The question here is which of 12 crystals of space group I-4 reaches a band gap of 2.31 eV, within 0.08 eV. Candidates are calculated one after the other with PBE, using PySCF. Structural relaxation was done beforehand with PBEsol, and the values here were calculated on those structures. The table below lists the mean atomic mass of each candidate, which was known before the search began.

| candidate | mean atomic mass (u) |
|---|---|
| Ga2CuAgSe4 | 78.3 |
| Al5AsP4 | 33.4 |
| ZnAlGaSe4 | 68.3 |
| Al2HgS4 | 54.7 |
| AlGaHgS4 | 60.8 |
| Al2CuAgSe4 | 67.7 |
| BaSrZrTiO6 | 46.0 |
| SnSiO4 | 35.1 |
| Ag2GePbS4 | 78.0 |
| Ga2HgS4 | 66.9 |
| ZnAl2Se4 | 62.2 |
| AlInAg2Se4 | 84.2 |

Within crystals of space group I-4, previous results show an opposite trend between the two properties: as the mean atomic mass increases, the band gap mostly decreases. The next candidate is chosen with this in mind. The first candidate is SnSiO4, and its band gap comes out as 3.44 eV. Too high, so the next choice is Al2HgS4, whose mean atomic mass is higher (54.7 u). The result is 2.27 eV. This crystal meets the target of 2.31 eV, which ends the search.